The question for In2SbAs (P3m1) is at which strain along [0001] under uniaxial stress its transverse strain reaches 0.66 %, within 0.06 %. We answer it with PET-OMat-S calculations in UPET 0.3.1. The calculations can only be run at the following settings: -3, -1.5, +1.5 and +3 %.

We start at +1.5 % and obtain -0.32 %. Our current result is too low. We know from physics that a crystal that is stretched in one direction usually shrinks across it. This points to -1.5 % as the next setting, and the calculation gives 0.31 %. A linear estimate based on the last two runs places the target at roughly -3.2 %. At -3 %, the closest setting we can use, the result is 0.66 %. This agrees with the target within the tolerance, which concludes the search.